# Results of the maximum gap near the Fermi level search over bismuth-doped crystals

Which of the 8 bismuth-doped crystals has a maximum gap near the Fermi level of 0.9 eV, give or take 0.1 eV? I checked one candidate at a time with PBE calculations in SIESTA.

The table below collects the distance to the site's neighbours of the candidates from earlier calculations.

```
candidate  crystal structure                                                               defect  mean distance to neighbours (Å)
NaLuS2                  R-3m                                           Bi-doped, cell of 28 atoms                             2.83
SiGeSn2O8               Cmmm                                           Bi-doped, cell of 24 atoms                             2.21
K2Te                    Immm    Bi-doped, +1% biaxial strain in the (110) plane, cell of 24 atoms                             3.65
SiSn3O8                  R-3                                           Bi-doped, cell of 24 atoms                             2.30
SrTiO3                P4/mmm    Bi-doped, +1% biaxial strain in the (001) plane, cell of 30 atoms                             2.77
KSrCO3F                 Amm2  Bi-doped, +2% biaxial strain in the (11-20) plane, cell of 28 atoms                             2.65
CdSnO3                   R32                                           Bi-doped, cell of 30 atoms                             2.30
Zn2Sn3O8              P6_3mc                                           Bi-doped, cell of 26 atoms                             2.44
```

Earlier results for bismuth-doped crystals show that those with a larger distance to the site's neighbours mostly have a larger maximum gap near the Fermi level as well, so I used that to guide the choice. Starting with Bi-doped KSrCO3F, I got a maximum gap near the Fermi level of 2.6 eV. With the result too high, Bi-doped SiGeSn2O8 came next because of its smaller distance to the site's neighbours (2.21 Å). It gave 0.5 eV. The value was below the target. Going to a larger distance to the site's neighbours meant Bi-doped Zn2Sn3O8, at 2.44 Å, which gave 1.4 eV. Too high, so I picked Bi-doped SiSn3O8, whose distance to the site's neighbours of 2.30 Å is smaller. Its result was 0.9 eV. Since this is within the tolerance, this crystal is the answer, found after four runs.